The search covers 9 crystals that contain tantalum. The goal is an elastic constant C33 within 20.0 GPa of 232.6 GPa, computed with optB88-vdW in CP2K for one candidate after another.

Each candidate's mean nearest-neighbour distance is already available from earlier calculations, as shown here.

| candidate | structure | mean nearest-neighbour distance (Å) |
|---|---|---|
| TaAs | WC type | 2.640 |
| LiTaSe2 | P6_3/mmc | 2.647 |
| TaVMo | P3m1 | 2.686 |
| TaReS4 | P-6m2 | 2.441 |
| TiTaC2 | P4/mmm | 2.201 |
| TaVC2 | P4/mmm | 2.167 |
| TaP | WC type | 2.546 |
| LiTaTe2 | P6_3/mmc | 2.854 |
| TaAs | I4_1md | 2.632 |

In earlier results on crystals that contain tantalum, the elastic constant C33 was mostly lower for those with a larger mean nearest-neighbour distance. This trend guides the choice.

For TiTaC2, the first candidate, the calculated elastic constant C33 is 628.3 GPa.

To bring the value down, the next choice has a larger mean nearest-neighbour distance: TaAs (I4_1md), with 2.632 Å, giving 231.7 GPa.

The result meets the target, so this crystal ends the search.